The target is a shear modulus of 99.90 GPa, within 4.00 GPa, among 9 crystals of four elements. We evaluate the candidates singly with PET-MAD-S 1.6 in UPET 0.3.1. The following table collects the volume per atom of the candidates, taken from earlier calculations.

| candidate | structure | volume per atom (Å³) |
|---|---|---|
| Si2GeSnO8 | C2/m | 9.18 |
| ZrTiSi2Ge2 | C2 | 16.26 |
| TaNbAsP | Pm | 16.65 |
| Al8Sb4AsP3 | I-4m2 | 25.07 |
| K5PS4Cl2 | Amm2 | 30.51 |
| YAl3In2N6 | P3m1 | 10.73 |
| Pd4Bi4TeSe3 | R3 | 23.65 |
| CaMg2AsN | C2/m | 21.34 |
| SrTaNO2 | C2/m | 13.18 |

The search draws on earlier results for crystals of four elements, in which the shear modulus is mostly lower where the volume per atom is larger. The first candidate is Al8Sb4AsP3, and its shear modulus comes out as 34.73 GPa. Since the value lies below the target, we choose a smaller volume per atom and calculate TaNbAsP (16.65 Å³), which gives 99.88 GPa. This crystal is the one the search looks for, so it ends here.